For SrCaSn2O6 (Fm-3m), we search for the pressure that gives a volume per atom of 13.029 Å³, with a tolerance of 0.040 Å³. The calculations use r2SCAN in GPAW 26.7.0. You can pick from 0, 2.5, 5 and 7.5 GPa, and no other settings are possible for the runs.

The first run, at 0 GPa, gives 13.107 Å³. It helps to remember that pressure lowers the volume per atom. Our value is too high, so 5 GPa is the next setting on the right side, and it gives 12.748 Å³. Since the target falls between the runs at 0 GPa and 5 GPa, the next run is at 2.5 GPa, between the two. The result is 12.921 Å³. The search ends without a match. The results for 0 GPa and 2.5 GPa, which sit next to each other, bracket the target of 13.029 Å³, yet both miss it by more than the tolerance. 0 GPa is closer, at 13.107 Å³, and a linear estimate puts the target at about 1.0 GPa.

All runs from this page are collected below, in the order in which they were done.

| pressure (GPa) | volume per atom (Å³) |
|---|---|
| 0 | 13.107 |
| 5 | 12.748 |
| 2.5 | 12.921 |